# Screening crystals of three elements for a target band gap

The aim is to find which of 9 crystals of three elements has a band gap of 0.4 eV, to within 0.1 eV. The band gap is calculated for one candidate at a time with G0W0@PBEsol in VASP 6.6.1. All structures used here had previously been relaxed with PBEsol.

Each candidate's mean atomic mass is available beforehand and is given in the table.

| candidate | structure | mean atomic mass (u) |
|---|---|---|
| Al3As2P | P3m1 | 43.63 |
| TiSiO4 | Cmmm | 23.32 |
| VFeSb | half-Heusler | 76.18 |
| GaAgO2 | R-3m | 52.40 |
| LaTaO4 | I-4m2 | 63.98 |
| In2BN3 | P3m1 | 47.08 |
| MgZnO2 | R-3m | 30.42 |
| LaAlO3 | P3m1 | 42.78 |
| Be4TeO7 | F-43m | 22.97 |

Among crystals of three elements, a higher mean atomic mass has mostly gone with a smaller band gap in earlier results. The search uses this to pick the next candidate.

The first candidate is Al3As2P, with a band gap of 2.0 eV.

This is too high, so a crystal with a higher mean atomic mass is tried next: LaTaO4, whose mean atomic mass is 63.98 u. It gives 3.8 eV.

For LaTaO4 the result moves away from the target, which shows that the mean atomic mass does not decide everything. As the result is too high, the search moves to a higher mean atomic mass, choosing VFeSb (76.18 u). This gives 0.4 eV.

This is the crystal being sought, so the search ends here.